### Films with (001) faces with a desired minimum direct gap

PBEsol calculations in VASP 6.6.1, one candidate at a time, are used to find which of 13 films with (001) faces reaches a minimum direct gap of 2.90 eV within 0.10 eV. From earlier calculations, the candidates have the following mean nearest-neighbour distances:

| candidate | crystal structure | film | mean nearest-neighbour distance (Å) |
|---|---|---|---|
| CaTiO3(001) | Pnma | 10.7 Å | 1.95 |
| MgTiO3(001) | C2/m | 6.4 Å | 1.90 |
| NaSi2(001) | P4_132 | 6.4 Å | 2.55 |
| K3SbS4(001) | I-43m | 7.7 Å | 2.64 |
| CaMgO4(001) | P2_1/c | 7.7 Å | 1.72 |
| BeO(001) | P4_2/mnm | 5.4 Å | 1.56 |
| Ti3S2O4(001) | – | 7 Å, S at the surface | 2.01 |
| Na3PS4(001) | I-43m | 17.3 Å | 2.34 |
| CdCl2(001) | Pnnm | 7.8 Å | 2.51 |
| CdSb(001) | Pbca | 17.1 Å | 2.79 |
| SiGeO4(001) | P2_1 | 21.1 Å | 1.65 |
| MoPbO4(001) | I4_1/a | 12.0 Å | 1.90 |
| PbS(001) | rock salt | 8.8 Å | 2.85 |

Among films with (001) faces, a larger mean nearest-neighbour distance has mostly gone with a smaller minimum direct gap in earlier results, and this guides the search.

The calculation begins with Ti3S2O4(001) and yields 1.07 eV. Too low. A smaller mean nearest-neighbour distance is needed, so SiGeO4(001) (mean nearest-neighbour distance 1.65 Å) is calculated, giving 2.83 eV. This is the crystal sought, found after two runs.